The question was which of 12 crystals of space group C2/m had a formation energy of -2.10 eV/atom, within 0.08 eV/atom. The formation energy was calculated for one candidate at a time with PBEsol in VASP.

Below, each candidate is listed with its mean nearest-neighbour distance, taken from earlier calculations.

\begin{tabular}{lr}
\hline
candidate & mean nearest-neighbour distance (Å) \\
\hline
CsK2La3S6 & 2.9722 \\
HfPtSn2Se8 & 2.5800 \\
Sr6Si2SO & 2.6957 \\
Zn3Sn2Te5 & 2.8543 \\
V2Mn2O7 & 1.7986 \\
Zr5CN4 & 2.2716 \\
CdPb5Se6 & 2.9304 \\
Fe2Sb2O7 & 1.9535 \\
Ni2Pt3Ru & 2.6191 \\
Ta2CoO6 & 1.8809 \\
TiTa2VC4 & 2.1466 \\
AlIn3Cu4O8 & 1.8981 \\
\hline
\end{tabular}

The search was guided by a trend seen earlier for crystals of space group C2/m: where the mean nearest-neighbour distance was larger, the formation energy was mostly higher as well. The search began with AlIn3Cu4O8, which gave -1.39 eV/atom. Since the value exceeded the target, the next candidate was V2Mn2O7, with a smaller mean nearest-neighbour distance of 1.7986 Å. Its result was -2.12 eV/atom. This crystal matched the target of -2.10 eV/atom, and the search was ended after two runs.